Searching crystals of two elements for a given mean nearest-neighbour distance

The question is which of 10 crystals of two elements has a mean nearest-neighbour distance of 2.7202 Å, within 0.0400 Å. The mean nearest-neighbour distance is calculated with AM05 in VASP 6.6.1, for one candidate at a time. The table below lists the mean atomic mass of each candidate. These values are already known.

| candidate | mean atomic mass (u) |
|---|---|
| SiC4 (R-3m) | 15 |
| LiPt7 (Fm-3m) | 172 |
| AlN (rock salt) | 20 |
| NiCu7 (Fm-3m) | 63 |
| RuAs2 (Pnnm) | 84 |
| TiAl (WC type) | 37 |
| GaN (P6_3/mmc) | 42 |
| YN (rock salt) | 51 |
| Si3N4 (P31c) | 20 |
| Mg3Sc (Cu3Au type) | 29 |

For crystals of two elements, a higher mean atomic mass mostly goes with a larger mean nearest-neighbour distance. The search uses this as a guide. The search starts with SiC4. It gives 1.6045 Å. The result is too low. The next candidate is RuAs2, with a higher mean atomic mass of 84 u. It gives 2.4295 Å. This falls short of the target. The next crystal, LiPt7, has a higher mean atomic mass of 172 u. Its result is 2.7333 Å. The value is close enough to 2.7202 Å. This crystal is therefore the answer.